Search over pressure for the target volume per atom of MgZnO2 (P-6m2)

Target: a volume per atom of 10.86 Å³ for MgZnO2 (P-6m2), tolerance 0.02 Å³. Variable: pressure. Calculations: PBEsol in VASP. Only the settings 0, 1.5, 3 and 4.5 GPa can be run.

Starting at 0 GPa, the calculation gives 11.19 Å³. Pressure lowers the volume per atom. With the value too high, this points to 1.5 GPa as the next setting. Result: 11.08 Å³.

The last two runs, joined by a straight line, give an estimate of about 4.5 GPa. The next run is at 4.5 GPa, the nearest setting available, and gives 10.87 Å³. The target of 10.86 Å³ is met within tolerance, and the search stops here.